For ReMoO6 (P6/mmm), the biaxial strain in the (10-10) plane giving a density of 5.37 g/cm³ within 0.01 g/cm³ is searched for, using PET-MAD-S 1.6 as implemented in UPET. The settings considered here are restricted to 0, +1, +2 and +3 %.

An initial run is made at +1 % and results in 5.28 g/cm³.

It is known that stretching a crystal usually lowers its density. With the current value too low, the calculation was therefore repeated at 0 %, which yielded 5.37 g/cm³. The result is therefore sufficiently close to the target of 5.37 g/cm³, and no further runs were needed.